The goal is the share of N replaced by C that brings the lattice parameter c of ZrHfN2 (C2/m) to 5.593 Å, with a tolerance of 0.002 Å. The runs use PET-OMAD-S in UPET 0.3.1. Our setup supports runs at 0, 6.25, 12.5 and 25 % only.

Starting at 6.25 %, the calculation gives 5.563 Å. Too low, and with only one run the right direction is unclear, so we probe 12.5 %, which returns 5.573 Å. A straight line through the last two runs reaches the target at about 25.0 %. The nearest available setting is 25 %, which gives 5.592 Å. With the result inside the tolerance around the target of 5.593 Å, the search finishes after three runs.

The following table collects every run from this report in the order of execution.

| share replaced (%) | c (Å) |
|---|---|
| 6.25 | 5.563 |
| 12.5 | 5.573 |
| 25 | 5.592 |